We next determine the strain along [0001] under uniaxial stress that gives ZnGeN2 (R3m) a uniaxial stress of -2.7 GPa, within 0.6 GPa, through a series of MACE-MPA-0+D3(BJ) calculations in MACE. Runs are available at -2, -1, +1 and +2 % and at no other settings.

At +2 %, the starting point, the result is 5.6 GPa. The value so far is too high. Since more stretching needs more tensile stress, the next run moved to -1 %, which gave -2.8 GPa. The result falls within the tolerance, so this setting is the one we keep.